Determination of the share of Sb replaced by P that yields a target lattice parameter b in K4Sb3 (Cmcm)

We determine the share of Sb replaced by P at which the lattice parameter b of K4Sb3 (Cmcm) reaches 11.7452 Å to within 0.0500 Å, using PBE calculations performed with VASP. The available runs are restricted to settings of 0, 16.7, 66.7, 83.3 and 100 %.

The search starts at 100 % and returns 11.4753 Å. A result that is too low at the outermost setting leaves only one direction open. The subsequent run therefore used 66.7 %, for which the value was 11.9994 Å. A straight line through the last two runs reaches the target at approximately 83 %. The nearest available setting, 83.3 %, gives 11.7618 Å. This value lies within the tolerance, and the search therefore ends after three runs.